### Search among crystals of four elements for a target basal-plane Drude plasma energy

Among 10 crystals of four elements, we look for one with a basal-plane Drude plasma energy of 4.690 eV within 0.100 eV. The basal-plane Drude plasma energy is calculated for one candidate at a time with PBEsol in the unnamed code.

The table below gives the Fermi velocity of each candidate. All values come from earlier calculations.

| candidate | structure | mean Fermi velocity (×10⁵ m/s) |
|---|---|---|
| ZrHfAsC | P4/mmm | 7.3 |
| TiTaAlRu | P4mm | 2.5 |
| ZrTiCN | R3m | 6.7 |
| TaAlCuAg | P4mm | 6.5 |
| AuPdSiSb | P3m1 | 8.3 |
| TaAlCoNi | P4mm | 3.7 |
| CuAgIrRu | P3m1 | 4.7 |
| HfNbCN | P4/mmm | 8.0 |
| TiCuRhW | P4mm | 2.7 |
| HfMoCN | P3m1 | 3.6 |

Earlier results are available for crystals of four elements. They show that the basal-plane Drude plasma energy mostly rises with the Fermi velocity, so a higher Fermi velocity points to a higher basal-plane Drude plasma energy. This guides the selection.

1. The search starts with TaAlCuAg, which gives 5.208 eV.
2. Too high a result calls for a lower Fermi velocity. The candidate CuAgIrRu, at 4.7 ×10⁵ m/s, gives 6.688 eV.
3. The value for CuAgIrRu went the wrong way. This shows that the Fermi velocity is not the only factor. Since the value is too high, TiTaAlRu is taken next for its lower Fermi velocity of 2.5 ×10⁵ m/s. The result is 4.718 eV.

The result agrees with the target of 4.690 eV within the tolerance. This crystal is the one looked for.